This search looks for the share of Ag replaced by Li that brings the band gap of AgI (wurtzite) to 1.2 eV, to within 0.2 eV, using PBEsol calculations in VASP 6.6.1. Calculations can be performed at 0, 16.7, 66.7, 83.3 and 100 % only.

A first calculation at 100 % gives 4.3 eV. With the first run at an end of the range and its value too high, only one direction is left to explore. The workflow continues with 66.7 %: 3.0 eV. Drawing a straight line through the last two results puts the target near 21 %. The next run uses 16.7 % and gives 1.6 eV. A straight line through the last two runs reaches the target at about 2 %. The nearest available setting is 0 %, which gives 1.2 eV. With this result inside the tolerance, the workflow finishes after four runs.

The complete sequence of runs, as performed, is given in the table that follows.

| share replaced (%) | band gap (eV) |
|---|---|
| 100 | 4.3 |
| 66.7 | 3.0 |
| 16.7 | 1.6 |
| 0 | 1.2 |